We look for an elastic constant C44 of 55.52 GPa, within 2.00 GPa, among 11 crystals of space group P6_3mc. The elastic constant C44 is calculated with PBEsol in VASP 6.6.1, one candidate at a time. Earlier calculations give the mean nearest-neighbour distance of each candidate. Here they are.

| candidate | mean nearest-neighbour distance (Å) |
|---|---|
| NaSnP | 2.71 |
| NaSnN | 2.30 |
| NaSnSb | 3.01 |
| ZnBeS2 | 2.16 |
| TiSi2C3 | 1.91 |
| AlIn2N3 | 2.02 |
| MoN | 2.13 |
| VInC2 | 1.94 |
| NaSnAs | 2.81 |
| CaAlSbO | 2.14 |
| Zn2HgTe3 | 2.66 |

Earlier results give us a rule of thumb for crystals of space group P6_3mc. When the mean nearest-neighbour distance is larger, the elastic constant C44 is mostly lower. This guides which candidate we try. First up is NaSnN, with an elastic constant C44 of 15.34 GPa. This is too low, so we go to a crystal with a smaller mean nearest-neighbour distance. That is CaAlSbO, with 2.14 Å. Its result is 30.29 GPa. The result is too low. We move to a smaller mean nearest-neighbour distance and take AlIn2N3 (2.02 Å). It gives 54.58 GPa. The search is over after three runs: this crystal is the one we were looking for.